The task is to find the biaxial strain in the (001) plane at which Zr3Ru2WSi3 (Amm2) has a volume per atom of 15.97 Å³, to within 0.05 Å³, using calculations with PBE in ABINIT 10.8.3. You are limited to the settings -1.5, 0, +1.5 and +3 %, and no runs can be made at values in between.

Our first run is at 0 %, and it comes out at 16.27 Å³. Since the value is too high and stretching a crystal usually gives it more volume, there is no need to test settings on the other side. The next run, at −1.5 %, produces 15.97 Å³. This result is within the tolerance, which completes the search.